Find the strain along [110] under uniaxial stress at which MgHg4Te4Se (I-4) has a volume per atom of 35.218 Å³, within 0.020 Å³. The runs use MACE-MPA-0 in MACE 0.3.16. The available settings are limited to -1.5, -0.75, 0, +0.75 and +1.5 %.

At +0.75 %, the first run gives 35.375 Å³. So far the result is too high, and stretching a crystal usually gives it more volume. This points to -0.75 %, which gives 35.224 Å³. This matches 35.218 Å³ within the tolerance, which ends the search.